Sought is a crystal among 10 crystals that contain fluorine whose minimum direct gap lies within 0.2 eV of 6.2 eV. Calculations use rSCAN in GPAW, one candidate after another. The crystal structures were relaxed beforehand with another method, PBEsol. Already available for every candidate is its mean atomic mass:

| candidate | mean atomic mass (u) |
|---|---|
| KF (rock salt) | 29.05 |
| LaOF (P4/nmm) | 57.97 |
| TlSnF3 (cubic perovskite) | 76.02 |
| InTl2BiF6 (Fm-3m) | 84.65 |
| LiSbBr2F2 (Pmn2_1) | 54.42 |
| GaInTl2F6 (Fm-3m) | 70.73 |
| Mg3CdF8 (Cmmm) | 28.11 |
| LaOF (half-Heusler) | 57.97 |
| CsKPtF6 (F-43m) | 53.45 |
| SrBrF (P4/nmm) | 62.17 |

Guide for the choice: in earlier results for crystals that contain fluorine, the minimum direct gap is mostly smaller where the mean atomic mass is higher.

The search begins with SrBrF, which gives 5.7 eV. That is too low, so a crystal with a lower mean atomic mass comes next: LaOF (P4/nmm), with a mean atomic mass of 57.97 u. It gives 2.8 eV. This is a step in the wrong direction: LaOF (P4/nmm) does not follow the rule of thumb, showing that mean atomic mass is not the only factor. The search continues. To bring the value up, Mg3CdF8 is taken next, since its mean atomic mass is lower (28.11 u). The result is 6.1 eV. This is the crystal that was looked for, so the search ends here.